**Pressure needed for a target mean nearest-neighbour distance of Y2TaNbO8 (Immm)**

Task: set the pressure so that the mean nearest-neighbour distance of Y2TaNbO8 (Immm) is 2.0086 Å, within 0.0020 Å. Method: PBE. Program: VASP 6.6.1. Runs are possible only at 0, 5, 10 and 20 GPa.

Run 1 is at 0 GPa. It gives 2.0329 Å. The value is too high. We know that pressure usually brings the atoms closer together. So we move to 5 GPa. The result is 2.0194 Å. Drawing a straight line through the last two results points to about 9.0 GPa. The next run is at 10 GPa, the nearest possible. It gives 2.0073 Å. This is close enough. The search stops.